**Progress on a search of crystals that contain tin by maximum lasting d-shell moment**

We are looking for a crystal among 13 crystals that contain tin whose maximum lasting d-shell moment is 0.60 μB, to within 0.10 μB. Each candidate is calculated with PBEsol+DMFT in w2dynamics, one after the other. We did not relax the structures with the same method. They had been relaxed with PBEsol before these calculations. The calculations assume a paramagnet at 600 K. Earlier calculations already give the maximum instantaneous d-shell moment for every candidate. These values are collected here.

```
candidate            max. instantaneous moment of a d shell (μB)
CoSn (P6/mmm)                                                1.4
MnSn (P6/mmm)                                                2.8
In2Ni2SnSb (P-4m2)                                           0.9
MnNiSn (P6_3/mmc)                                            3.4
Mn5CoSn6 (Immm)                                              2.9
InCo4Sn2Sb (I4/mmm)                                          1.3
FeSnPb (Ima2)                                                2.2
PdSnH6 (R-3)                                                 0.8
PdSnCl6 (R-3)                                                1.4
Mn4Co2SiSn (P-4m2)                                           3.3
NiPt2Sn (P4/mmm)                                             1.0
FeSn (P6/mmm)                                                2.1
Co2AuSn (P4/mmm)                                             1.5
```

We let earlier results guide the search. For crystals that contain tin, those with a larger maximum instantaneous d-shell moment have mostly shown a larger maximum lasting d-shell moment. The first candidate is MnSn, and its maximum lasting d-shell moment comes out as 2.27 μB. Since the value is too high, we picked Co2AuSn, which has a smaller maximum instantaneous d-shell moment of 1.5 μB. The result is 0.56 μB. This crystal meets the target within the tolerance, so no further candidates were needed after two runs.